**The mean nearest-neighbour distance of HfN (rock salt) as a function of biaxial strain in the (001) plane**

The task is to find the biaxial strain in the (001) plane at which HfN (rock salt) has a mean nearest-neighbour distance of 2.25 Å, to within 0.01 Å. The calculations use PBE in VASP. Only the settings -2.4, -1.6, -0.8 and 0 % are available for runs.

A first run at 0 % returns 2.27 Å.

So far the result is too high. We know that stretching a crystal usually moves its atoms apart. This points to -0.8 % as the next setting, which gives 2.25 Å.

The result lies within the tolerance, and the target of 2.25 Å is met after two runs.